## Searching crystals of space group Pm-3m for a wanted mean nearest-neighbour distance

Here we search 9 crystals of space group Pm-3m for a mean nearest-neighbour distance of 3.467 Å. The tolerance is 0.040 Å. We calculate one candidate after the other with SCAN in VASP. The table below gives the known mean atomic mass of each candidate.

```
candidate	mean atomic mass (u)
Co3NiSi8	38
Ba4Te3S	121
La3PbC	127
Sr4Te3S	96
Ca4Te3S	72
La3InN	109
ScGa3C	53
Ca3SbCl3	50
Sc3GaC	43
```

To choose, we use what earlier results show for crystals of space group Pm-3m. Those with a higher mean atomic mass mostly have a larger mean nearest-neighbour distance as well.

We start with Sc3GaC. The result is 2.421 Å.

We are below the target. So we look for a higher mean atomic mass. Ba4Te3S, at 121 u, gives 3.459 Å.

This is the crystal we were looking for.